**Searching crystals that contain tin for a wanted maximum zone-centre phonon frequency without LO shift**

Which of 12 crystals that contain tin has a maximum zone-centre phonon frequency without LO shift of 755.72 cm⁻¹, within 30.00 cm⁻¹? We calculate the maximum zone-centre phonon frequency without LO shift for one candidate at a time with MACE-MPA-0 in MACE. Earlier calculations provide the volume per atom of every candidate. We collect them in the following table.

```
candidate   structure  volume per atom (Å³)
Li2ZnSnS4         I-4                  21.8
ZrSnSe4          Imma                  28.2
BaTi2SnO6       Fm-3m                  12.7
Al4Sn          I4/mmm                  18.7
GaSnBO4          Pnma                  12.7
Ge7Sn5             Cm                  28.2
ZnSnPb4Te6      P-3m1                  32.9
SiGeSn4O8        P3m1                  16.7
CuAgSn2          Pmm2                  21.8
InAuPtSn        F-43m                  20.3
CoAgSn2         P-3m1                  20.1
PtSi5SnC5        P3m1                  12.6
```

Among crystals that contain tin, a larger volume per atom has mostly gone together with a lower maximum zone-centre phonon frequency without LO shift in earlier results. This helps us decide which candidate to try.

We start with CoAgSn2, which gives 192.78 cm⁻¹. Since this falls short, the next candidate should have a smaller volume per atom. We take PtSi5SnC5, with 12.6 Å³, and get 784.83 cm⁻¹. This crystal meets the target of 755.72 cm⁻¹ within the tolerance, which ends the search after two runs.